Which biaxial strain in the (010) plane brings the mean nearest-neighbour distance of Cu5AuSn2 (Amm2) to 2.6306 Å, within 0.0005 Å, can be answered with PET-OMAD-S calculations in UPET, and that is what was done here. The choice is restricted to -0.5, 0, +0.5 and +1 %, since those are the only settings at which runs can be made.

The first run, at 0 %, gives 2.6284 Å. At this point the result is too low. We know that stretching a crystal usually moves its atoms apart, so the search moves to +0.5 %, and that run gives 2.6308 Å. That meets the target within the tolerance, so we can stop here. Interpolated from the runs, exactly 2.6306 Å corresponds to around +0.458 %.